Control of density in Cr2AlAs (P2_1) by biaxial strain in the (100) plane

The aim is to find the biaxial strain in the (100) plane that brings the density of Cr2AlAs (P2_1) to 6.43 g/cm³ with a tolerance of 0.03 g/cm³. Calculations are carried out at the PBEsol level in VASP 6.6.1. No settings other than -3, -1.5, 0, +1.5 and +3 % were included in the calculations.

Starting at 0 %, we obtain 6.56 g/cm³.

The result to date is too high. It is established that stretching a crystal usually lowers its density, so the search continues with +1.5 %, for which a value of 6.43 g/cm³ is obtained. The result agrees with 6.43 g/cm³ to within the tolerance, so the search ends here, after two runs in total.